# Finding the pressure that gives Ge (diamond) a chosen Poisson's ratio

I wanted to know at which pressure the Poisson's ratio of Ge (diamond) reaches 0.280, within 0.003. I answered this with calculations using PET-OMAD-S in UPET 0.3.1. Only the settings 0, 1.5, 3, 4.5 and 6 GPa are open to calculation here.

At 0 GPa, the first run gives 0.242. My first run used a setting at one end of the range, and its value came out too low. That leaves only the settings on one side, so I ran 1.5 GPa next. It gives 0.265.

The linear estimate from the last two runs is about 2.5 GPa. I used 3 GPa, the nearest setting available, and it gives 0.279. This meets the target: at 3 GPa the result is 0.279, after three runs in all.